Using HSE06 in VASP, calculate the band gap of 11 crystals of space group P3m1 one by one until one comes to 1.04 eV within 0.20 eV. Structures were relaxed beforehand with PBEsol. The mean atomic mass of each candidate is already known:

| candidate | mean atomic mass (u) |
|---|---|
| Hg6Te5Se | 160 |
| InBAsN | 54 |
| ScAl3N4 | 23 |
| ScAlP2 | 33 |
| Ga3SbAsP | 73 |
| Al2In2AsP3 | 56 |
| AlGa4InAs6 | 73 |
| MgBeSe2 | 48 |
| Mg4TiSiO8 | 22 |
| MnFePb4Te2Se4 | 126 |
| CaMg2BiAs | 75 |

Within crystals of space group P3m1, earlier results suggest that a higher mean atomic mass mostly means a smaller band gap. Candidates picked with that in mind.

Began with ScAl3N4 and got 4.38 eV.

Result above target. Next candidate CaMg2BiAs, whose mean atomic mass of 75 u is higher. It gives 1.20 eV.

This is the crystal sought (target 1.04 eV). Search stopped after two runs.